The question here is which of 12 elemental crystals has a shear modulus of 37.98 GPa, within 2.00 GPa, with the shear modulus calculated for one candidate at a time at the PET-OMAD-S level in UPET. Earlier calculations provide the mean nearest-neighbour distance for every candidate, as summarised below.

| candidate | structure | mean nearest-neighbour distance (Å) |
|---|---|---|
| Ge | R-3 | 2.4779 |
| Ca | bcc | 3.7332 |
| S | Pm-3m | 2.5322 |
| Bi | R-3m | 3.0783 |
| Cu | P6_3/mmc | 2.5186 |
| Re | hcp | 2.7306 |
| Al | hcp | 2.8248 |
| Ge | diamond | 2.4559 |
| Hf | fcc | 3.1279 |
| Si | Cmcm | 2.3397 |
| Lu | hcp | 3.3526 |
| Si | C2/m | 2.3372 |

The choice of candidates was guided by earlier results for elemental crystals, in which a larger mean nearest-neighbour distance is mostly accompanied by a lower shear modulus. The first candidate is S, whose shear modulus comes out as 19.60 GPa. As the result falls short of the target, the search turns to a crystal with a smaller mean nearest-neighbour distance, namely Si (C2/m) (2.3372 Å), and obtains 47.42 GPa. A straight line through the last two results puts the target at a mean nearest-neighbour distance of about 2.4034 Å. Of the remaining candidates, Ge (diamond) comes nearest with 2.4559 Å, and it gives 39.38 GPa. The crystal thus satisfies the requirement, and the search concluded after three runs.